We calculate the work function of 14 films that contain phosphorus with PBEsol in the unnamed code, one candidate at a time, until one comes within 0.050 eV of 4.074 eV.

Here is the mean nearest-neighbour distance for each candidate, as found in earlier calculations.

| candidate | crystal structure | film | mean nearest-neighbour distance (Å) |
|---|---|---|---|
| Cu2PS4(100) | I-42m | 13.3 Å | 2.10 |
| Hf4BiAsP2(11-20) | P-6m2 | 9.3 Å | 2.55 |
| YP(001) | rock salt | 11.2 Å | 2.76 |
| Ta10B3P5C2(11-20) | – | 8 Å, C at the surface | 2.25 |
| NiAsP(010) | Pca2_1 | 5.6 Å | 2.19 |
| Hf3P2(010) | Pnma | 7.1 Å | 2.57 |
| TaWMoP3(11-20) | P3m1 | 6.5 Å | 2.40 |
| Ta2BP(11-20) | R-3m | 10.0 Å | 2.28 |
| AuPd2P(010) | – | 7 Å, Au at the surface | 2.32 |
| YRu2P2(100) | I4/mmm | 10.0 Å | 2.43 |
| Ba2Ag2BiP(11-20) | P-6m2 | 7.1 Å | 2.82 |
| Nb10Sb6As9P5(010) | – | 8 Å, Sb at the surface | 2.55 |
| Ba3Mn6Sb2P4(101) | – | 11 Å, Sb at the surface | 2.46 |
| AlBP2(010) | Cm | 8.3 Å | 2.01 |

The search draws on a trend seen in earlier results for films that contain phosphorus: a larger mean nearest-neighbour distance mostly comes with a smaller work function.

To begin, we calculate AlBP2(010) and obtain 5.053 eV.

That is too high, so we move to a crystal with a larger mean nearest-neighbour distance: YRu2P2(100), at 2.43 Å. It gives 4.255 eV.

We need to come down, so we try Hf4BiAsP2(11-20), whose mean nearest-neighbour distance of 2.55 Å is larger. The calculation gives 4.033 eV.

The result of 4.033 eV for Hf4BiAsP2(11-20) is within tolerance, and the search ends here after three runs.